Adjusting the strain along [100] under uniaxial stress to obtain the required density in NbWO4 (I-4m2)

The question addressed here is which strain along [100] under uniaxial stress gives NbWO4 (I-4m2) a density of 8.49 g/cm³, to within 0.01 g/cm³. Runs are carried out with LDA in VASP. The set of permitted settings is limited to 0, +0.75, +1.5 and +2.25 %, and any run must use one of these.

The first run, at 0 %, gives 8.64 g/cm³. It is known that stretching a crystal usually lowers its density. With the present value too high, the search therefore moves to +1.5 %, which returns 8.54 g/cm³.

The last two points, joined by a straight line, meet the target at around +2.25 %. Taking the nearest available setting, +2.25 %, the result is 8.49 g/cm³. That lies within tolerance of the target of 8.49 g/cm³, and the search stops after three runs.